The task: among 9 crystals that contain caesium, find one with a maximum zone-centre phonon frequency without LO shift of 104 cm⁻¹, give or take 10 cm⁻¹. Each candidate is calculated separately with PBE, using GPAW. Here is the mean nearest-neighbour distance of each candidate, taken from earlier calculations.

| candidate | structure | mean nearest-neighbour distance (Å) |
|---|---|---|
| Cs2LiInCl6 | Fm-3m | 2.7998 |
| Cs2Rb2Se3S3 | Cm | 2.7391 |
| CsLiBrCl | R3m | 2.9933 |
| CsLaCl4 | R-3m | 2.9692 |
| Cs2InCuBr6 | Fm-3m | 2.9415 |
| CsY2AsC | P4mm | 2.7406 |
| Cs2NaInF6 | Fm-3m | 2.3654 |
| Cs2InAgCl6 | Fm-3m | 2.8245 |
| CsI | CsCl type | 4.0435 |

For crystals that contain caesium, earlier results show the mean nearest-neighbour distance and the maximum zone-centre phonon frequency without LO shift mostly moving in opposite directions, so a larger mean nearest-neighbour distance suggests a lower maximum zone-centre phonon frequency without LO shift. That guides our choice.

We start with Cs2InAgCl6, which gives 257 cm⁻¹. That's above the target. Next is CsLiBrCl, whose mean nearest-neighbour distance is larger at 2.9933 Å, and it gives 234 cm⁻¹. Using a linear estimate through the last two points, we aim for a mean nearest-neighbour distance of about 3.9474 Å. That leads us to CsI, with 4.0435 Å, and the result is 47 cm⁻¹. At this point the exercise has a clear outcome. Following the rule, the wanted crystal should have a mean nearest-neighbour distance from 2.9933 Å to 4.0435 Å, but no untried candidate lies in that interval. Of the crystals we did compute, CsI came nearest, with 47 cm⁻¹. In all, the search took three runs.